Which of 12 crystals with the Heusler structure has a bulk modulus of 37.00 GPa, within 7.00 GPa? The bulk modulus is calculated for one candidate at a time with PBEsol in VASP.

The volume per atom of each candidate, known from earlier calculations, is listed below.

```
candidate  volume per atom (Å³)
AlRu2W                     14.0
Zn2RhRu                    13.2
Cs2BrCl                    36.2
Li2TlPb                    20.9
Al2CuRh                    13.1
Li2AgGe                    14.5
Al2CoAg                    13.5
TaNi2Pb                    14.9
TiFeCo2                    11.7
ScAlNi2                    13.4
TiTaNb2                    17.2
LuTiRu2                    15.8
```

For crystals with the Heusler structure, earlier results indicate that the bulk modulus mostly falls as the volume per atom rises: a larger volume per atom usually means a lower bulk modulus. This informs the selection.

1. The first calculation, of AlRu2W, yields 279.70 GPa.
2. The value is too high. Cs2BrCl is calculated next, because its volume per atom of 36.2 Å³ is larger. The result is 16.99 GPa.
3. To raise the result, Li2TlPb, with a smaller volume per atom of 20.9 Å³, is calculated next: 34.14 GPa.

It is thus the crystal sought, found after three runs.